### Screening crystals with the wurtzite structure by minimum direct gap

The question for this part of the work was which of 12 crystals with the wurtzite structure reaches a minimum direct gap of 1.9 eV, within 0.1 eV. We answered it with r2SCAN+D3(BJ) calculations in GPAW, one candidate after another. We took the crystal structures as relaxed earlier with r2SCAN.

For each candidate we already had the mean atomic mass, as shown in the following table.

```
candidate,mean atomic mass (u)
MgSe,52
CdSe,96
CdTe,120
AlP,29
GaN,42
ZnS,49
SiC,20
ZnTe,96
AlAs,51
AlSb,74
ZnSe,72
CdS,72
```

Since earlier work on crystals with the wurtzite structure found that a higher mean atomic mass usually accompanies a smaller minimum direct gap, the candidates were chosen with this in mind.

A first calculation, for AlSb, yielded a minimum direct gap of 1.4 eV. With the value below the target, we moved to AlAs, whose mean atomic mass of 51 u is lower, and found 2.3 eV. A linear estimate from the latest two points places the target at a mean atomic mass of about 61 u, and MgSe, whose mean atomic mass of 52 u is closest among those left, gave 3.4 eV. The calculation for MgSe did not follow the rule of thumb and led away from the target, so the mean atomic mass cannot be the whole story. We pressed on with the remaining candidates. Since the value lay above the target, the next candidate was ZnSe, which has a higher mean atomic mass of 72 u, and its calculation returned 1.9 eV. That matches the target of 1.9 eV, and the search was complete.